Screening crystals of space group Fd-3m for a chosen longitudinal speed of sound

The problem is to find which of 9 crystals of space group Fd-3m has a longitudinal speed of sound of 6.6 km/s, within 0.1 km/s. The longitudinal speed of sound is calculated with PET-MAD-S 1.6+D3(BJ) in UPET, for one candidate at a time. The table below gives the mean atomic mass of every candidate, which is known beforehand.

| candidate | mean atomic mass (u) |
|---|---|
| Zr3N4 | 47.10 |
| AgSbO3 | 55.53 |
| TaAgO3 | 67.36 |
| Ge3N4 | 39.13 |
| Si3N4 | 20.04 |
| AgPO3 | 37.37 |
| Sn3N4 | 58.88 |
| AgNbO3 | 49.75 |
| VAgO3 | 41.36 |

Among crystals of space group Fd-3m, a higher mean atomic mass has mostly gone together with a lower longitudinal speed of sound in earlier results. We use this tendency to choose among the candidates.

We begin with TaAgO3, for which the calculation gives 5.2 km/s.

The value lies below the target, which points to a crystal with a lower mean atomic mass. For Sn3N4, with 58.88 u, the result is 6.6 km/s.

This crystal is therefore the one sought, and the search ends here.